This search looks for the share of S replaced by Te at which the volume per atom of PbS (rock salt) equals 35.404 Å³, to within 0.400 Å³. All runs are done with PBE in VASP. A run can be set up at 0, 25, 50, 75 and 100 %, but not at any other setting.

A first run at 50 % gives 31.637 Å³. The value is too low. With only one run the direction is unknown, so the next run is at 25 %. It gives 29.493 Å³. A straight line through the last two runs reaches the target at about 94 %. The nearest available setting is 100 %, which gives 35.418 Å³. This is within the tolerance, and the search ends after three runs.